In this exercise we ask at which thickness of a film with (010) faces the surface energy of VW2CN2 (Amm2) reaches 3.074 J/m², within 0.001 J/m². We answer the question with PBEsol calculations in Quantum ESPRESSO 7.5. Only 4.3, 5.7, 7.1 and 8.5 Å are available as settings for the runs, and any answer must be chosen from among them.

As a starting point we take 8.5 Å, and the result is 3.031 J/m². Run one took an extreme setting and fell short. Settings on one side are all that is left. Trying 7.1 Å gives 3.074 J/m². The result is within the accepted tolerance, so we can stop.